### Finding the pressure that gives CaCl2 (rutile) a wanted lattice parameter c

Calculations with MACE-MPA-0 in MACE are used to determine the pressure at which the lattice parameter c of CaCl2 (rutile) comes to 4.1730 Å, within a tolerance of 0.0080 Å. In answering it, we can draw only on calculations at 0, 1.5, 3 and 6 GPa, the settings at which runs are possible.

The search opens with a run at 1.5 GPa, and the result is 4.1192 Å. The result up to this point is too low. It is known that pressure usually shortens the lattice parameters, so the setting has to be shifted accordingly, and with 0 GPa the calculation gives 4.1682 Å. Since this is within the tolerance, no further runs are needed, and the search ends after two runs.